This section looks for the biaxial strain in the (0001) plane that gives VMoSe3S (P3m1) a density of 6.229 g/cm³, within 0.020 g/cm³. All runs use PBE+D3(BJ) in VASP. Calculations are available only at -2, -1, 0, +1 and +2 %.

The first run is at 0 %. It gives 6.131 g/cm³. A result that is too low calls for a change of setting. The change is chosen because stretching a crystal usually lowers its density. −1 % is taken next. It yields 6.223 g/cm³. With 6.223 g/cm³, the run at −1 % is within the tolerance. The search ends here.